### Finding the biaxial strain in the (0001) plane that brings TiGeC2 (P6_3mc) to a chosen mean nearest-neighbour distance

This search asks which biaxial strain in the (0001) plane gives TiGeC2 (P6_3mc) a mean nearest-neighbour distance of 2.0132 Å, to within 0.0010 Å. Each step is a PET-OMat-S+D3(BJ) calculation in UPET 0.3.1. We can compute the crystal only at -0.8, 0, +0.8 and +1.6 %.

Starting at -0.8 %, we get 1.9935 Å. The value so far is too low. Since stretching a crystal usually moves its atoms apart, the next run moves to 0 %, which gives 2.0028 Å. A linear estimate places the target around +0.89 %. We take the nearest setting, +0.8 %, and obtain 2.0128 Å. The value falls inside the tolerance around the target, which ends the search after three runs.